Crystals that contain germanium: screening by formation energy

This entry looks for a formation energy of -1.685 eV/atom, to within 0.070 eV/atom, among 8 crystals that contain germanium, calculating one candidate at a time with PBE+U in VASP 6.6.1. The mean atomic mass of each candidate is already known and is listed below.

```
candidate	structure	mean atomic mass (u)
FeNiGe2O6	C2/c	35.58
BaMnGe2O7	Cmcm	40.87
VMn3GeO7	P6_3	33.36
Eu2IrRuGe2	Pmc2_1	123.75
Cs4NiGe2O7	P-1	60.54
Gd2Ni3Ge5	Ibam	85.37
Y2CoGe2O8	P1	39.23
Sr3Fe2Ge4O14	C2	38.65
```

Within crystals that contain germanium, earlier results mostly pair a higher mean atomic mass with a higher formation energy. The selection follows this.

1. A first calculation on BaMnGe2O7 returns -2.173 eV/atom.
2. The result lies below the target, so the search moves to a higher mean atomic mass. Cs4NiGe2O7, at 60.54 u, gives -1.914 eV/atom.
3. A linear estimate from the last two results places the target near a mean atomic mass of 77.93 u. The closest remaining candidate is Gd2Ni3Ge5 (85.37 u), which gives -0.625 eV/atom.

No crystal found for the target of -1.685 eV/atom. According to the guiding rule and the results collected, a suitable crystal would have its mean atomic mass somewhere from 60.54 u to 85.37 u. None of the remaining untried candidates has a mean atomic mass in that window. Closest was Cs4NiGe2O7, at -1.914 eV/atom.